Which of 9 arsenic-doped crystals reaches a substitution energy of 1.54 eV, within 0.03 eV? Candidates are calculated one after another with PBE+D3(BJ) in GPAW 26.7.0. The change in volume per atom of each candidate is known from earlier calculations and is listed below.

| candidate | crystal structure | defect | change in volume (%) |
|---|---|---|---|
| VMoS4 | P-6m2 | As-doped, cell of 24 atoms | -0.6 |
| W2Se3S | P3m1 | As-doped, cell of 24 atoms | 0.1 |
| GaIn3Se3S | P3m1 | As-doped, cell of 32 atoms | -0.7 |
| WTeS | P3m1 | As-doped, cell of 36 atoms | -1.5 |
| WMoS4 | P-6m2 | As-doped, cell of 24 atoms | -0.3 |
| NbMoSe3S | P3m1 | As-doped, cell of 36 atoms | 0.1 |
| ZrHf2S6 | P-3m1 | As-doped, cell of 36 atoms | -0.5 |
| WSe2 | P6_3/mmc | As-doped, cell of 24 atoms | -0.9 |
| WSeS | P-6m2 | As-doped, cell of 36 atoms | 0.0 |

Earlier results for arsenic-doped crystals show that those with a larger change in volume per atom mostly have a higher substitution energy. This guides the choice of the next candidate. First run: As-doped ZrHf2S6, giving 2.78 eV. As-doped WSe2 follows, chosen for its smaller change in volume per atom of -0.9 %. Result: 1.52 eV. The target is met within the tolerance, and this crystal ends the search.